Finding the strain along [0001] under uniaxial stress at which Cd2SeS (P3m1) reaches the wanted mean nearest-neighbour distance

The question here is at which strain along [0001] under uniaxial stress the mean nearest-neighbour distance of Cd2SeS (P3m1) reaches 2.555 Å, within 0.001 Å. I answered it with Stillinger-Weber calculations in LAMMPS. Keep in mind that we can run it at 0, +0.5, +1 and +1.5 %, and at no other setting.

Starting at 0 %, the result was 2.550 Å. Up to now the value is too low. It is known that stretching a crystal usually moves its atoms apart. Following that, the search moves on to +0.5 %, where the result is 2.554 Å. This result is close enough to 2.555 Å, so no further runs are needed. The search took two runs in total.